The band gap is to be calculated, candidate by candidate, for 12 crystals of four elements until one matches 3.11 eV within 0.20 eV. All runs use HSE03 in VASP. Before the calculations, each crystal structure was relaxed with PBE.

Known values of mean atomic mass for the candidates are as follows.

| candidate | structure | mean atomic mass (u) |
|---|---|---|
| ZrHfTi2O8 | I-4m2 | 41 |
| Sr2ScRuO6 | R-3 | 42 |
| SiGe3N4O2 | P1 | 33 |
| VMn2PO7 | Cm | 28 |
| Al2GaSb2As | P3m1 | 74 |
| Al2In3As4P | Cm | 73 |
| YScB2O6 | R-3 | 25 |
| GaInAsP | Pmm2 | 73 |
| Co2WMoO8 | P2 | 44 |
| Zn4Te2SeS | P3m1 | 78 |
| ZrHf2TiO8 | P1 | 52 |
| Hf2TiGeO8 | Pmmm | 50 |

Guided by earlier results for crystals of four elements, in which the band gap is mostly smaller where the mean atomic mass is higher, the search proceeds accordingly.

For GaInAsP, the first candidate, the band gap comes out as 0.70 eV.

Too low: the next candidate needs a lower mean atomic mass. Hf2TiGeO8, at 50 u, yields 3.00 eV.

After two runs, this crystal is identified as the one sought.